At which biaxial strain in the (001) plane does the volume per atom of B3AsN2 (I-4m2) reach 8.27 Å³, within 0.02 Å³? Calculations with PBE in VASP 6.6.1 answer this question. At present, runs can be set up at -1.6, -0.8, 0, +0.8 and +1.6 % only.

At +1.6 %, the first run gives 8.48 Å³. It is known that stretching a crystal usually gives it more volume. As the current value is too high, the next setting is +0.8 %, and it gives 8.38 Å³.

The last two runs, joined by a straight line, point to about -0.08 %. Taking the nearest setting, 0 %, gives 8.28 Å³. The target of 8.27 Å³ is met within the tolerance, and no further runs are needed.

For reference, the complete set of runs is tabulated here in chronological order.

| strain (%) | volume per atom (Å³) |
|---|---|
| 1.6 | 8.48 |
| 0.8 | 8.38 |
| 0 | 8.28 |